# Finding the biaxial strain in the (0001) plane that gives Rh2O3 (R-3c) the wanted density

At what biaxial strain in the (0001) plane does Rh2O3 (R-3c) reach a density of 7.801 g/cm³, within 0.007 g/cm³? To find out, I run calculations with SevenNet-0+D3(BJ) in SevenNet 0.13.0. The setup allows runs at -0.8, 0, +0.8 and +1.6 %, with no settings in between or beyond these.

At 0 % the result is 7.781 g/cm³. So far the result is too low. It is known that stretching a crystal usually lowers its density. That points to −0.8 % as the next setting, and it gives 7.814 g/cm³. The target of 7.801 g/cm³ sits between the results for −0.8 % and 0 %, two neighbouring settings, and neither result is close enough. So the search stops here without a match. The closest run is −0.8 %, which gives 7.814 g/cm³. A straight line between the two results would cross the target at about −0.48 %.